Which of 12 crystals of the CsCl type has a Fermi velocity of 4.817 ×10⁵ m/s, within 0.400 ×10⁵ m/s? We answer this by calculating candidates one by one with r2SCAN+rVV10 in VASP 6.6.1. Before these calculations, all structures were relaxed with PBEsol. The candidates and their known mean atomic mass are these:

```
candidate  mean atomic mass (u)
MnFe                      55.39
AlCo                      42.96
HfCo                     118.71
AlNi                      42.84
ZnCu                      64.46
AlRu                      64.03
NiRu                      79.88
CuAu                     130.26
AlIr                     109.60
MgNi                      41.50
TiCo                      53.40
CoGe                      65.78
```

Since earlier results for crystals of the CsCl type show that a higher mean atomic mass mostly goes with a higher Fermi velocity, this trend serves as a guide in the search.

The search opens with HfCo, whose Fermi velocity is 5.921 ×10⁵ m/s. Being above the target, this points to a lower mean atomic mass, so we try AlIr at 109.60 u. It yields 5.083 ×10⁵ m/s. It matches the target of 4.817 ×10⁵ m/s, and the search stops with this crystal.